## Search over biaxial strain in the (111) plane for a target minimum direct gap of CdTe (zinc blende)

To find out which biaxial strain in the (111) plane brought the minimum direct gap of CdTe (zinc blende) to 0.555 eV (within 0.010 eV), I did a series of calculations in VASP 6.6.1 with LDA. Only the settings 0, +0.75, +1.5 and +2.25 % were available for runs, so I could not check anything in between.

I started at +2.25 %, which gave 0.444 eV. The result from the first run, made at an end setting, was too low. Because no setting existed past that end, the search could only continue in one direction, and +1.5 % gave 0.495 eV. From a linear estimate based on the last two runs, the target lay at about +0.62 %. I used +0.75 %, the nearest setting available, and got 0.559 eV. With that run inside the tolerance, the search was complete after three runs.